### Finding the biaxial strain in the (0001) plane that gives K2TaNbO6 (R3m) the wanted density

For K2TaNbO6 (R3m), we search for the biaxial strain in the (0001) plane that gives a density of 5.405 g/cm³, within 0.010 g/cm³. Each run uses PET-OMat-S in UPET 0.3.1. We can run the calculations only at 0, +0.75, +1.5 and +2.25 %.

We start at 0 % and get 5.565 g/cm³.
So far the result is too high. We know that stretching a crystal usually lowers its density, so the next run uses +1.5 % and gives 5.436 g/cm³.
We keep going the same way and try +2.25 %, which gives 5.371 g/cm³.
Between +1.5 % and +2.25 % there is no further setting to try, and neither result falls within the tolerance of the target. The best we have is +1.5 %, which gives 5.436 g/cm³. Interpolating linearly, 5.405 g/cm³ would lie at about +1.86 %.